We have 13 crystals that contain molybdenum. We want one with an effective hole mass of 0.69 mₑ, give or take 0.01 mₑ. Each candidate is calculated separately with r2SCAN+rVV10 in VASP 6.6.1. The structures used here were not relaxed with the same method. They were relaxed beforehand with PBE+D3(BJ).

We already know the band gap for every candidate from earlier calculations. Here they are.

```json
[
  {"candidate": "MoTeSe (R3m)", "band gap (eV)": 0.6},
  {"candidate": "WMo2Se3S3 (Cm)", "band gap (eV)": 0.8},
  {"candidate": "Mo4SeS7 (Cm)", "band gap (eV)": 0.8},
  {"candidate": "Mo2TeSeS2 (Pm)", "band gap (eV)": 0.7},
  {"candidate": "WMoTe2Se2 (P3m1)", "band gap (eV)": 0.7},
  {"candidate": "Mo2Se3S (P3m1)", "band gap (eV)": 0.8},
  {"candidate": "W2Mo2SeS7 (Cm)", "band gap (eV)": 0.9},
  {"candidate": "MoS2 (R3m)", "band gap (eV)": 0.9},
  {"candidate": "W3MoTe3Se4S (Pm)", "band gap (eV)": 0.7},
  {"candidate": "WMoO4 (Cm)", "band gap (eV)": 0.9},
  {"candidate": "Mo2Se3S (P-3m1)", "band gap (eV)": 0.5},
  {"candidate": "W2MoSe2S4 (Cm)", "band gap (eV)": 0.9},
  {"candidate": "MoSeS (P6_3mc)", "band gap (eV)": 0.8}
]
```

The band gap is a good guide here. For crystals that contain molybdenum, earlier results show that a larger band gap mostly means a smaller effective hole mass. We choose candidates with this in mind.

Our first choice is MoTeSe. For it we obtain 0.98 mₑ. This result is too high. So we pick a crystal with a larger band gap. We choose WMo2Se3S3, whose band gap is 0.8 eV. It gives 0.69 mₑ. Here we have found the crystal we were looking for. No more candidates need checking.